**Finding the pressure that gives CdAs2O6 (P-31m) a chosen band gap**

We look for the pressure that brings the band gap of CdAs2O6 (P-31m) to 2.014 eV, allowing a tolerance of 0.010 eV. The calculations use PBEsol in GPAW 26.7.0. Since calculations could be done at 0, 1.5, 3 and 6 GPa only, the question must be answered among these values.

A first calculation at 6 GPa yields 2.130 eV.

The first run used a setting at the end of the available range, and its result was too high. Only settings on one side therefore remain, and the next to try is 3 GPa, which gives 2.009 eV.

Since this is within the tolerance of the target value, the search is complete after two runs.

If we interpolate between the runs, we find that precisely 2.014 eV corresponds to about 3.12 GPa.